### Looking through crystals of space group P3m1 that contain oxygen for a target value of density

Target: a density of 8.0 g/cm³, within 0.2 g/cm³, for one of 14 crystals of space group P3m1 that contain oxygen. Calculations are done one at a time with PBE in CP2K 2026.2. The mean atomic mass, already known, is listed for each candidate:

```
candidate  mean atomic mass (u)
GaCuO2                     41.3
YAuO2                      79.5
Hf3SnO8                    65.2
CaTiSO2                    30.4
Mg2CdO3                    34.8
LiVSO                      26.5
LaLuO3                     72.4
Mn2TeO                     63.4
Zn2CdO3                    48.5
YScO3                      36.4
AlWCO                      59.7
ReWMoO9                    50.8
LaScO3                     46.4
ZnCoO2                     39.1
```

Guide for the choice: in earlier results for crystals of space group P3m1 that contain oxygen, mean atomic mass and density mostly rise together. Run 1 is ZnCoO2. Result: 5.3 g/cm³. The result lies below the target. The next candidate therefore has a higher mean atomic mass: Hf3SnO8, at 65.2 u, which gives 3.6 g/cm³. Contrary to the guide, Hf3SnO8 gives a result further from the target. The search goes on with the mean atomic mass as a rough pointer only. To bring the value up, YAuO2 is chosen (mean atomic mass 79.5 u, higher). Result: 7.9 g/cm³. That matches. Search done after three runs.